# Finding the share of Si replaced by C that gives Si (I4/mmm) a chosen volume per atom

At which share of Si replaced by C does the volume per atom of Si (I4/mmm) come to 9.74 Å³, within 0.60 Å³? I answered this with calculations using PET-OMat-S in UPET. Only 0, 25, 50, 75 and 100 % can be used as settings.

A first run at 0 % results in 21.56 Å³.

First run: an extreme setting, and the value is too high. There is nothing further out in that direction, so the search moves the other way. 50 % gives 11.43 Å³.

The change was in the right direction but too small. Going further, to 75 %, gives 8.50 Å³.

Between the neighbouring settings 50 % and 75 % the result crosses the target of 9.74 Å³, but neither run falls within the tolerance. Of the two, 75 % is closer, at 8.50 Å³. Interpolating linearly, I estimate that the target would be reached at about 64 %.